Biaxial strain in the (010) plane as a means to set the volume per atom of HfVO4 (P2_1)

At which biaxial strain in the (010) plane does the volume per atom of HfVO4 (P2_1) come to 11.76 Å³, within 0.02 Å³? This is answered with PBE in Quantum ESPRESSO 7.5. The calculations cover only the settings 0, +1, +2 and +3 %.

Starting at +1 %, the value is 11.54 Å³.

The result so far is too low. Since stretching a crystal usually gives it more volume, the next setting is +2 %. It gives 11.65 Å³.

A straight line through the last two runs reaches the target at about +3.0 %. The nearest setting available is +3 %. It gives 11.75 Å³.

The result is close enough to the target. The search took three runs.